The runs below search 9 crystals that contain aluminium for one with a shear modulus of 143.84 GPa, within 4.00 GPa. Candidates are taken in turn, and each is calculated with PET-MAD-S 1.6 in UPET 0.3.1.

Earlier calculations give the formation energy of each candidate, and these values are listed in the following table.

| candidate | structure | formation energy (eV/atom) |
|---|---|---|
| Sc2AlGa3In2N8 | C2/m | -0.740 |
| Al5P4N | Imm2 | -0.766 |
| Na2AlBC2 | P-6m2 | 0.248 |
| YSc4AlN6 | C2/m | -1.950 |
| Al3Ga3Bi2Sb3As | Cm | -0.201 |
| AlGaIn2Sb4 | P3m1 | -0.214 |
| Al2In3As2P3 | R3m | -0.463 |
| AlGaIn2SbAs3 | Amm2 | -0.364 |
| TiAl2Rh | P-6m2 | -0.539 |

In earlier results for crystals that contain aluminium, a lower shear modulus mostly appears together with a higher formation energy, and the search used this relation to decide which candidates to calculate. The search starts with Al5P4N, whose shear modulus comes out at 58.52 GPa. That result is too low, so the next candidate is a crystal with a lower formation energy: YSc4AlN6, whose formation energy is -1.950 eV/atom. It gives 143.70 GPa. This crystal is the one that was looked for, and the search stopped here.